**MgZn2CdS4 (P3m1): thickness of a film with (11-20) faces needed for a given mean nearest-neighbour distance**

Target: a mean nearest-neighbour distance of 2.3291 Å (within 0.0020 Å) for MgZn2CdS4 (P3m1). The thickness of a film with (11-20) faces is varied and each setting is calculated with PET-OMAD-S in UPET. The answer is limited to the computed settings, which are 3.9, 5.9, 7.8 and 9.8 Å.

Starting at 7.8 Å, the run gives 2.3168 Å. The value is below the target. With one point the direction is unknown, so the next run is at 5.9 Å, giving 2.3124 Å.

Wrong direction: the next run is at 9.8 Å, on the other side, giving 2.3290 Å. The result meets the target of 2.3291 Å within the tolerance. The search is complete.